**Finding the thickness of a film with (001) faces that gives RhAsTe (P2_13) a target surface energy**

We look for the thickness of a film with (001) faces at which RhAsTe (P2_13) has a surface energy of 1.059 J/m², within 0.003 J/m², and run PBEsol calculations in VASP 6.6.1 to find it. The data set contains runs at 6.2, 9.2, 12.3 and 15.4 Å only.

The search begins at 12.3 Å, which gives 1.052 J/m².

Since the value is too low and one run gives no direction, the next run goes to 15.4 Å. It returns 1.059 J/m².

The result is close enough to the target, and no further run is needed.